## Matching a desired shear modulus within a set of crystals of space group C2/m

The task is to find, among 8 crystals of space group C2/m, a crystal whose shear modulus is 51.72 GPa, allowing a deviation of 3.00 GPa. We calculate the candidates one after another with MACE-MPA-0 in MACE. We start from earlier calculations, which provide the volume per atom of each candidate. The following table summarizes them.

```
candidate,volume per atom (Å³)
CoNiRuGe6,16.084
Sc3Ga2N5,10.762
FePd3,14.843
Y2HfTiO7,15.950
Co2PdPt,13.609
HfGa4O8,12.171
Sc2InCu3O6,13.586
CoPt2Rh,14.386
```

For crystals of space group C2/m, earlier results suggest a simple rule: where the volume per atom is larger, the shear modulus is mostly lower. We let this rule guide the search.

The first candidate is Y2HfTiO7, with a calculated shear modulus of 36.60 GPa. We are below the target, so we look for a smaller volume per atom. The choice falls on CoPt2Rh, with 14.386 Å³, which gives 102.97 GPa. This is too high, so we next choose a crystal with a larger volume per atom: FePd3, whose volume per atom is 14.843 Å³. It gives 61.06 GPa. After three runs, the search can be brought to a close. The results so far, read together with the guiding rule, place the volume per atom of the wanted crystal between 14.843 Å³ and 15.950 Å³. None of the candidates not yet tried lies in this interval. The nearest value obtained was that of FePd3, at 61.06 GPa.